**Matching a wanted Debye temperature across crystals that contain sulfur**

The task is to find, among 8 crystals that contain sulfur, a crystal whose Debye temperature is 584.5 K within 8.0 K. Each candidate is calculated in turn with PBEsol, using GPAW.

For all candidates, the mean atomic mass is known in advance:

| candidate | structure | mean atomic mass (u) |
|---|---|---|
| ZnSn3S4 | Pm-3m | 68.72 |
| HfSnSe2S2 | C2 | 86.54 |
| K7NaS4 | P-43m | 35.41 |
| AgGaS2 | P3m1 | 60.43 |
| In4SeC2S | I-4 | 74.29 |
| Ga4SeC2S | I-4 | 51.74 |
| Ge2SeS | R-3m | 64.07 |
| Al4SeC2S | I-4 | 30.37 |

The choice of candidate rests on a trend from earlier results for crystals that contain sulfur. Those with a higher mean atomic mass mostly show a lower Debye temperature. Starting with In4SeC2S, the Debye temperature comes out as 301.2 K. The result is too low. With a lower mean atomic mass of 35.41 u, K7NaS4 is next and gives 237.2 K. The rule of thumb fails for K7NaS4, whose result moved away from the target. The mean atomic mass is therefore not the only thing that counts. With the result below the target, we continue with Al4SeC2S, whose mean atomic mass is lower at 30.37 u. It gives 586.9 K. The search ends with Al4SeC2S, whose value of 586.9 K meets the target of 584.5 K.